Selecting from crystals of three elements by volume per atom

The aim is to find, among 9 crystals of three elements, one with a volume per atom of 15.143 Å³ (tolerance 0.500 Å³). Each candidate is calculated in turn with MACE-MPA-0+D3(BJ) in MACE.

The known mean atomic mass of each candidate:

| candidate | structure | mean atomic mass (u) |
|---|---|---|
| BeSnAs2 | R3m | 69.39 |
| ZnCdO2 | P-4m2 | 52.45 |
| HfSiO4 | Pmmm | 45.10 |
| ZrBrN | Pmmn | 61.71 |
| MgTi2O5 | Cmcm | 25.00 |
| Al2SbP | Cm | 51.67 |
| NbI2O | C2 | 90.68 |
| YAlSe3 | R32 | 70.56 |
| Al3SbP2 | Cc | 44.11 |

For crystals of three elements, earlier results mostly pair a higher mean atomic mass with a larger volume per atom, and this guides the search.

The search begins with BeSnAs2, at 22.124 Å³. Above the target, hence HfSiO4 next, whose mean atomic mass of 45.10 u is lower. Result: 10.346 Å³. The last two results, joined by a straight line, suggest a mean atomic mass of roughly 54.99 u. The remaining candidate nearest to it, ZnCdO2 at 52.45 u, yields 14.193 Å³. Too low. Next is ZrBrN, with the higher mean atomic mass of 61.71 u, giving 21.124 Å³. After four runs, the search stops without a find. Going by the results and the search rule, the mean atomic mass should be between 52.45 u and 61.71 u, and none of the remaining candidates has a value in that range. The closest was ZnCdO2, with 14.193 Å³.